The task is to identify, among 9 crystals of three elements, one with a shear modulus of 90.3 GPa within 3.0 GPa. Calculations with MACE-MPA-0 in MACE 0.3.16 are carried out for one candidate at a time. The candidates and their mean nearest-neighbour distances, as known from earlier calculations, are summarised below.

```
candidate,mean nearest-neighbour distance (Å)
Mg3Te2Se (P-3m1),2.891
TaNb2P3 (Cmmm),2.441
CoNiCu (I4mm),2.475
MgGeN2 (P-6m2),2.068
MnNi2Sn (Heusler),2.627
V4CN3 (Cmmm),2.022
HfVO4 (I4_1md),1.955
In7Ag4Sn (P-43m),2.914
Nb3Cr3Si2 (R32),2.480
```

The choice among the candidates draws on earlier results for crystals of three elements, in which those with a larger mean nearest-neighbour distance mostly have a lower shear modulus.

The first candidate is MgGeN2, whose shear modulus comes out as 65.0 GPa. Since the value falls short of the target, the next candidate was chosen with a smaller mean nearest-neighbour distance. This is HfVO4, at 1.955 Å, and the result was 88.6 GPa. This identifies the crystal sought, and no further candidates need to be examined.